### Finding the strain along [110] under uniaxial stress that gives MgO (rock salt) a target volume per atom

For MgO (rock salt), I want the strain along [110] under uniaxial stress that puts the volume per atom at 9.28 Å³, within 0.01 Å³. The runs use MACE-MPA-0+D3(BJ) in MACE. I can give results for -2.25, -1.5, -0.75 and 0 % only, since these are the settings at which runs are possible.

I start at 0 %, which gives 9.33 Å³. The last result was too high. Since stretching a crystal usually gives it more volume, the target lies toward -0.75 %, and that run gave 9.28 Å³. It meets the target of 9.28 Å³ within the tolerance, so I made no further runs.